Which pressure brings the density of La2MoN2O2 (P-6m2) to 6.801 g/cm³, give or take 0.020 g/cm³? The answer comes from PBE calculations in the unnamed code. The data set covers 0, 2.5, 5 and 10 GPa and no intermediate settings.

At 0 GPa, the starting run gives 6.698 g/cm³.

So far the result is too low, and pressure raises the density. This points to 2.5 GPa as the next setting. It gives 6.809 g/cm³.

This is within the tolerance, so the search ends here.

By interpolation, the setting for exactly 6.801 g/cm³ is about 2.32 GPa.